### Tuning the volume per atom of HfV3Si8 (Amm2) by strain along [001] under uniaxial stress

Aim: to find the strain along [001] under uniaxial stress at which the volume per atom of HfV3Si8 (Amm2) reaches 13.864 Å³, within 0.010 Å³. Method: PET-OMat-S calculations in UPET 0.3.1. No setting other than -1.5, -0.75, 0, +0.75 and +1.5 % can be used in the runs.

Starting at 0 %, the calculation yields 13.899 Å³. The current result is too high. It is known that stretching a crystal usually gives it more volume, so the search moves to -0.75 %, where the value is 13.843 Å³. Settings -0.75 % and 0 % are neighbours, and the target of 13.864 Å³ lies between their results. Neither result is acceptable. The closest is that for -0.75 %, namely 13.843 Å³, and linear interpolation between the two suggests the target would be met at about -0.47 %.